For ZrO2 (P2_1/c), the strain along [001] under uniaxial stress is sought at which the density equals 5.937 g/cm³ within a tolerance of 0.007 g/cm³. The calculations use PBEsol in SIESTA. At settings other than -2, -1, 0, +1 and +2 %, no runs could be done.

The first run, at 0 %, gives 5.854 g/cm³. The current result is too low, and stretching a crystal usually lowers its density. This fixes the side on which the next setting is chosen. At -1 % the calculation gives 5.892 g/cm³. A straight line through the last two runs reaches the target at about -2.2 %. The nearest available setting is -2 %, which gives 5.934 g/cm³. The deviation from the target is now within the tolerance, and the search is concluded.